**Exercise: searching crystals that contain antimony for a wanted minimum direct gap**

We have 12 crystals that contain antimony. We look for one with a minimum direct gap of 0.83 eV, within 0.04 eV. Each candidate is calculated separately with rev-vdW-DF2, using VASP 6.6.1.

From earlier calculations, each candidate has a known volume per atom. The table gives them.

| candidate | structure | volume per atom (Å³) |
|---|---|---|
| ScNiSb | half-Heusler | 18.734 |
| ScSb3Te2Se4 | Cm | 28.122 |
| Pb4Sb2Te2S5 | R-3m | 27.765 |
| Sc2GeSb2Te7 | P-3m1 | 30.533 |
| PbSb2Te4 | R-3m | 33.221 |
| Ge2SbAsSe5 | P3m1 | 23.913 |
| SbAsO4 | P2_1/m | 14.831 |
| YGeSb3Te7 | P3m1 | 31.962 |
| Sn2SbS2Cl3 | Cmc2_1 | 28.074 |
| PbBi2Sb2Te7 | P3m1 | 33.766 |
| ScSbSe3 | R3m | 25.420 |
| BiSb3Te2Se4 | Cm | 29.362 |

To choose, we look at earlier results for crystals that contain antimony. There, a smaller minimum direct gap mostly goes with a larger volume per atom.

The search begins with YGeSb3Te7, which gives 0.43 eV.

The result lies below the target. So we turn to BiSb3Te2Se4, which has a smaller volume per atom of 29.362 Å³. Its value is 0.25 eV.

The value for BiSb3Te2Se4 went away from the target. The volume per atom is clearly not the only factor. The search continues. We are too low. A crystal with a smaller volume per atom should help. ScSbSe3 has 25.420 Å³ and gives 0.85 eV.

This crystal meets the target of 0.83 eV. We stop after three runs.